Among 12 films with (11-20) faces, one with an electron affinity of 4.44 eV (tolerance 0.06 eV) is sought. Candidates are calculated one after the other with PBEsol in VASP 6.6.1.

For each candidate, the band gap is already known from previous calculations. The values are:

```
candidate           crystal structure             film  band gap (eV)
AgBr(11-20)                  wurtzite            4.4 Å          2.114
La3YO6(11-20)                    P3m1            3.8 Å          2.816
SiGe4Sn(11-20)                   P3m1  6.1 Å, H-capped          1.172
BeGeAs2(11-20)                   P3m1            7.6 Å          0.670
Si3Ge2C(11-20)                   P3m1            3.6 Å          0.528
La2BiSb(11-20)                   R-3m            4.6 Å          0.751
In3As2N(11-20)                   P3m1            4.0 Å          1.450
AlBSb2(11-20)                     R3m            4.0 Å          1.055
Ga2In2SbAs3(11-20)                R3m           10.6 Å          0.637
Si2Ge5C(11-20)                   P3m1            7.5 Å          0.348
HfSiC2(11-20)                     R3m            8.2 Å          0.738
ZnSnSbAs(11-20)                   R3m            4.3 Å          0.619
```

In earlier results for films with (11-20) faces, crystals with a larger band gap were mostly found to have a smaller electron affinity. This is taken into account when selecting the next candidate. The search begins with La2BiSb(11-20). Its calculated electron affinity is 3.19 eV. Since the value is too low, the next candidate is Si2Ge5C(11-20), with a smaller band gap of 0.348 eV. Its result is 4.50 eV. Since this is within the tolerance of the target, no further crystals need to be examined.